The strain along [1-100] under uniaxial stress at which HfSe2 (CdI2 type) reaches a chosen transverse strain

I looked for the strain along [1-100] under uniaxial stress at which HfSe2 (CdI2 type) has a transverse strain of −0.18 %, allowing 0.03 % either way, using rev-vdW-DF2 in CP2K 2026.2. As it stands, we can compute results at -1.6, -0.8, +0.8 and +1.6 % and at no other settings.

A first run at −0.8 % gave a value of 0.17 %. With the result too high, I relied on the fact that a crystal that is stretched in one direction usually shrinks across it. That points towards +1.6 %, which gave −0.32 %. On a straight line through the two latest runs, the target falls at about +0.91 %. The run at +0.8 %, the closest available, gave −0.16 %. As this is within the tolerance, no further runs were needed. The search took three runs in total.

Below is a table of all the runs mentioned, kept in their original order.

| strain (%) | transverse strain (%) |
|---|---|
| −0.8 | 0.17 |
| 1.6 | −0.32 |
| 0.8 | −0.16 |